**Crystals that contain selenium: finding a match for a target effective electron mass**

Here we have 9 crystals that contain selenium, and we want the one whose effective electron mass is 0.08 mₑ, within 0.01 mₑ. We'll compute effective electron mass candidate by candidate with r2SCAN+D3(BJ) in the unnamed plane-wave code. Before any of this, the crystal structures were relaxed using PBE+D3(BJ).

Here is the minimum direct gap of each candidate, from earlier calculations:

| candidate | structure | minimum direct gap (eV) |
|---|---|---|
| In6TeSe2S3 | Cm | 0.8 |
| GaIn3Se4 | P3m1 | 0.7 |
| Sn5Se3S7 | P3m1 | 1.2 |
| Sb4Te3Se3 | Pm | 0.8 |
| Ga3Te2Se | Cm | 1.1 |
| Ga2In2TeSe3 | R3m | 0.3 |
| In2TeSe | R3m | 0.4 |
| Bi3SbTe5Se | Cm | 0.4 |
| Hf5Se3S7 | P3m1 | 1.2 |

Earlier results for crystals that contain selenium show that those with a larger minimum direct gap mostly have a larger effective electron mass. We can use that to guide the choice.

The first candidate is In6TeSe2S3, which gives 0.13 mₑ. The value being too high, the search turns to GaIn3Se4, which has a smaller minimum direct gap (0.7 eV). Its calculated value is 0.11 mₑ. Too high. Next is In2TeSe, whose minimum direct gap is smaller at 0.4 eV, and it gives 0.08 mₑ. This crystal fits, and the search ends after three runs.